This section determines the biaxial strain in the (001) plane at which the density of Si3Sn (P-4m2) reaches 3.669 g/cm³, within 0.007 g/cm³. The question is answered by calculations with LDA in the unnamed code. The set of permitted settings comprises -1.6, -0.8, 0, +0.8 and +1.6 % and nothing beyond these.

A first calculation is carried out at 0 % and returns 3.702 g/cm³. The result so far is too high. The relation that stretching a crystal usually lowers its density determines the side on which the search continues, and the calculation at +0.8 % yields 3.669 g/cm³. With this result the target of 3.669 g/cm³ is met within the tolerance, and the search is complete.